Using MACE at the MACE-MPA-0 level, I search 10 crystals that contain hafnium for a shear modulus of 16.5 GPa, with a tolerance of 4.0 GPa, calculating one candidate at a time.

For each candidate, earlier calculations provide the volume per atom, which I list below.

| candidate | structure | volume per atom (Å³) |
|---|---|---|
| ZrHfVN3 | I4mm | 11.15 |
| HfS2O6 | Pa-3 | 16.61 |
| Hf4AlCdC2 | P-6m2 | 17.14 |
| Sr2HfSnO6 | C2/m | 13.77 |
| Zr3HfSi2C2 | Pm | 14.57 |
| LiHf2BiO6 | Fm-3m | 13.78 |
| HfCdCu2O4 | C2/m | 14.78 |
| Hf4Cu3SnO12 | Im-3 | 11.90 |
| CaHfO2 | R3m | 16.79 |
| Hf5CN4 | R-3m | 11.79 |

Earlier results for crystals that contain hafnium show that those with a larger volume per atom mostly have a lower shear modulus. I use this trend to guide the choice of the next candidate.

Hf4Cu3SnO12 is calculated first and gives 87.5 GPa.

The result exceeds the target. I therefore choose HfCdCu2O4, whose volume per atom is larger at 14.78 Å³, and obtain 27.5 GPa.

The value lies above the target, so I select HfS2O6, with a larger volume per atom of 16.61 Å³. I find 18.9 GPa.

This crystal is the one sought, as its value is close enough to 16.5 GPa to meet the tolerance.